Searching crystals that contain gallium for a desired bulk modulus

We searched 9 crystals that contain gallium for a bulk modulus of 37 GPa (within 2 GPa). The bulk modulus of each candidate was computed in turn with PBE+D4 in CP2K 2026.2.

We start from the formation energy values of the candidates, which earlier calculations have already provided.

```
candidate,structure,formation energy (eV/atom)
GaInSe2,P-6m2,-0.5054
Ga2TeSe,P-6m2,-0.4559
AlGaTeSe,P3m1,-0.4845
GaSb,zinc blende,-0.1097
Al3GaSb3P,Amm2,-0.1717
AlGa2As2N,I-4m2,-0.2097
GaBP2,R3m,-0.1971
AlGaSbAs,R3m,-0.1829
GaInS2,P-6m2,-0.6672
```

Earlier work on crystals that contain gallium shows that their formation energy and bulk modulus mostly rise together: a higher formation energy tends to mean a higher bulk modulus. This informs our choice.

For GaSb, the first candidate, we obtain 45 GPa. Since the value is too high, the next candidate should have a lower formation energy. We chose Al3GaSb3P, with -0.1717 eV/atom, and found 60 GPa. The result for Al3GaSb3P moved away from the target, against the rule of thumb, so the formation energy is not all that matters here. We continue the search. Being above the target, this calls for a candidate with a lower formation energy. AlGa2As2N, at -0.2097 eV/atom, gives 90 GPa. The rule of thumb fails for AlGa2As2N, whose result moved away from the target. The formation energy is clearly not all that counts, but we keep going. Since the value is too high, the next candidate should have a lower formation energy. We chose GaInS2, with -0.6672 eV/atom, and found 37 GPa. This is close enough to 37 GPa to satisfy the tolerance, and we take this crystal as the result.